Which of 15 crystals that contain germanium has a density of 4.407 g/cm³, within 0.300 g/cm³? To answer this, PET-OMat-S calculations in UPET were run for one candidate at a time. The candidates and their known mean atomic masses are listed below.

| candidate | structure | mean atomic mass (u) |
|---|---|---|
| Pt4Si3Ge | Cm | 117.15 |
| GeSnTeSe | P4/mmm | 99.48 |
| Rh2SiGe | Pmn2_1 | 76.63 |
| HfTiGe | R3m | 99.66 |
| SrAg2Ge2 | I4/mmm | 89.72 |
| CoNi6IrSi4Ge4 | Pm | 62.89 |
| Ge3SeS2 | P-3m1 | 60.16 |
| NiIr3Si2Ge2 | Pm | 104.60 |
| VGeO4 | Cmmm | 31.26 |
| GeSn | R3m | 95.67 |
| ZrHfSi3Ge | Cm | 71.10 |
| Ir2SiGe | P2_1 | 121.29 |
| NdCo2Ge2 | I4/mmm | 81.47 |
| NaGeN | P6_3mc | 36.54 |
| SiGe2 | P3m1 | 57.78 |

Among crystals that contain germanium, a higher mean atomic mass had mostly gone with a higher density in earlier results. The search used this as a guide, within crystals that contain germanium only.

For Pt4Si3Ge, the first candidate, the result was 12.393 g/cm³. The result lay above the target. The next candidate, SiGe2, had a lower mean atomic mass (57.78 u) and gave 4.250 g/cm³. This crystal met the target, so the search stopped here.